Searching crystals that contain tin for a target maximum zone-centre phonon frequency without LO shift

Which of 10 crystals that contain tin has a maximum zone-centre phonon frequency without LO shift of 269.00 cm⁻¹, within 20.00 cm⁻¹? Candidates are calculated one at a time with MACE-MPA-0 using MACE.

For reference, the table gives the mean nearest-neighbour distance of all candidates. The numbers are from earlier calculations.

\begin{tabular}{lr}
\hline
candidate & mean nearest-neighbour distance (Å) \\
\hline
FeNi6Sn (P4/mmm) & 2.5207 \\
CaTiSnPbO6 (F-43m) & 2.1446 \\
Mg2SiSn2O8 (C2/m) & 1.9338 \\
Sn4Te2SeS (C2/m) & 3.0284 \\
Li2SnPb (P4/mmm) & 3.0502 \\
NbSn2BiO6 (Amm2) & 2.0534 \\
Ti2Si3Sn2C3 (R3m) & 2.1329 \\
Hf3SnS8 (P2) & 2.5027 \\
TiSi2SnC2 (P3m1) & 2.0711 \\
ZrTiSn2O6 (Fm-3m) & 2.1593 \\
\hline
\end{tabular}

Among crystals that contain tin, a larger mean nearest-neighbour distance usually goes with a lower maximum zone-centre phonon frequency without LO shift. The search uses this to pick the next candidate. The first crystal tried is Ti2Si3Sn2C3, with a maximum zone-centre phonon frequency without LO shift of 768.55 cm⁻¹. This is too high. So a crystal with a larger mean nearest-neighbour distance is next: Sn4Te2SeS, with 3.0284 Å. It gives 143.27 cm⁻¹. This lies below the target. Next is FeNi6Sn, whose mean nearest-neighbour distance is smaller, at 2.5207 Å. Its result is 258.68 cm⁻¹. This matches the target of 269.00 cm⁻¹ within the tolerance. The search ends with this crystal.